For Y2Sc2AlN5 (R3m), we search for the biaxial strain in the (0001) plane that brings the mean nearest-neighbour distance to 2.2696 Å, accepting any result within 0.0010 Å. All runs use PET-OMAD-S in UPET. Runs are available at 0, +0.75, +1.5 and +2.25 % and at no other settings.

A first calculation at +2.25 % returns 2.2790 Å.

The value obtained so far is too high. Since stretching a crystal usually moves its atoms apart, the next run uses +1.5 %, which gives 2.2693 Å.

With this result inside the tolerance, we stop after two runs.